### Finding the biaxial strain in the (0001) plane at which Co7Ge4 (P-6m2) reaches a chosen maximum atomic spin moment

The task is to find the biaxial strain in the (0001) plane at which Co7Ge4 (P-6m2) has a maximum atomic spin moment of 0.79 μB, to within 0.01 μB, using calculations with LDA in VASP. You are limited to the settings 0, +0.5, +1 and +1.5 %, and no runs can be made at values in between.

Our first run is at 0 %, and it comes out at 0.53 μB. Run one took an extreme setting and fell short. Settings on one side are all that is left. Trying +1 % gives 0.72 μB. If we draw a straight line through the two most recent results, it meets the target near +1.37 %. We therefore run at +1.5 %, the closest setting we can use, and get 0.79 μB. That is close enough to the target of 0.79 μB, and the search stops after three runs.